I want to find the biaxial strain in the (110) plane at which CdGeP2 (I-42d) has a minimum direct gap of 0.775 eV, within 0.010 eV. For this, I run PBEsol calculations in GPAW 26.7.0. I can run the calculations only at the following settings: 0, +0.8, +1.6 and +2.4 %.

The first run, at 0 %, gives 0.802 eV. The first run, at the extreme end of the available settings, gave a result that was too high, so only the settings on one side of it remain. I continue with +1.6 %, which gives 0.688 eV. With the target between the values at 0 % and +1.6 %, the next run is at +0.8 %. It yields 0.745 eV. I stop here with no setting inside the tolerance. The results for the adjacent settings 0 % and +0.8 % lie on either side of 0.775 eV. Of these, 0 % comes closer, at 0.802 eV. Interpolating linearly between them, I would expect the target at about +0.38 %.